The aim is to find the pressure that brings the Fermi velocity of ZrW2Mo (P2/m) to 4.895 ×10⁵ m/s within 0.040 ×10⁵ m/s. We calculate this with PBE in GPAW. We compute this quantity only at 0, 5, 10 and 20 GPa.

A first calculation at 5 GPa gives 5.089 ×10⁵ m/s. Being too high, this result needs a second run to indicate the direction. At 20 GPa, we obtain 5.624 ×10⁵ m/s. Drawing a straight line through the two latest results places the target at about -0.4 GPa. At the nearest setting, 0 GPa, we find 4.909 ×10⁵ m/s. This result lies within the tolerance, and the search ends.